Out of 11 crystals of space group P-3m1 that contain nitrogen, I wanted one whose formation energy came to -0.4878 eV/atom within 0.0500 eV/atom. I ran TPSS calculations in VASP 6.6.1, one candidate after another. I started from the volume per atom values that earlier calculations had produced for the candidates:

| candidate | volume per atom (Å³) |
|---|---|
| Hf2GeN4 | 13.8 |
| Hf2SN2 | 14.3 |
| Hf2CN4 | 12.3 |
| Hf2SiN4 | 13.4 |
| CrMoN2 | 9.1 |
| WMoN2 | 10.2 |
| TaNb2CN2 | 11.0 |
| Li6Br3N | 16.4 |
| Hf2TeN2 | 16.4 |
| Hf2N2O | 11.8 |
| Hf2SeN2 | 15.0 |

For crystals of space group P-3m1 that contain nitrogen, a larger volume per atom had mostly gone with a lower formation energy in earlier results. I chose candidates with that in mind. I started with Hf2GeN4, which gave -0.7501 eV/atom. That was too low, so I took a crystal with a smaller volume per atom next: Hf2CN4, with a volume per atom of 12.3 Å³. It gave -1.1688 eV/atom. The step to Hf2CN4 led away from the target, against expectation, so the volume per atom did not tell the whole story. The search continued. Since the value was too low, I went for CrMoN2, with a smaller volume per atom of 9.1 Å³. It came out at -0.4553 eV/atom. That was within the tolerance of the target, so this crystal was the one I was looking for.